**The shear modulus of crystals that contain gallium: locating a target value**

The question to be answered is which of 12 crystals that contain gallium has a shear modulus of 39.48 GPa, within 1.00 GPa. The shear modulus is calculated for one candidate at a time with PBE in VASP.

The table below lists the formation energy of the candidates, taken from earlier calculations.

| candidate | formation energy (eV/atom) |
|---|---|
| Al3Ga2Sb4As (Imm2) | −0.1927 |
| Al3Ga2As2P3 (Imm2) | −0.4893 |
| GaIn3P4 (P-43m) | −0.2642 |
| AlGa2Sb2As (Imm2) | −0.2171 |
| AlGa3H12 (R-3m) | 0.1887 |
| Sc2AlGaN4 (Cm) | −1.1764 |
| Al3Ga2Sb2As3 (Cm) | −0.2861 |
| GaAs (wurtzite) | −0.3365 |
| Ga2In3As3P2 (R3m) | −0.2532 |
| Ga3AsPN (P3m1) | −0.1555 |
| ScGa (CsCl type) | −0.5915 |
| YAlGaN3 (Cm) | −1.1044 |

Earlier results for crystals that contain gallium show that those with a higher formation energy mostly have a lower shear modulus. This is used to guide the choice of the next candidate.

For Ga2In3As3P2, taken first, the shear modulus comes out as 29.67 GPa. The value lies below the target. A candidate with a lower formation energy is therefore needed, and GaAs, with −0.3365 eV/atom, is calculated, giving 39.97 GPa. This result is within the tolerance of the target, so the search among the crystals is complete.